For HfB2 (P6/mmm), the pressure is varied until the longitudinal speed of sound is 7.381 km/s within 0.010 km/s. Each run is a PBEsol calculation in VASP. The settings open to us are limited to 0, 2.5, 5 and 10 GPa.

Run one is at 0 GPa and gives 7.305 km/s.

The first run used an extreme setting and gave a value that is too low, so only settings on one side remain. Next is 2.5 GPa, which gives 7.378 km/s. The search ends with this run, as the result lies within the tolerance.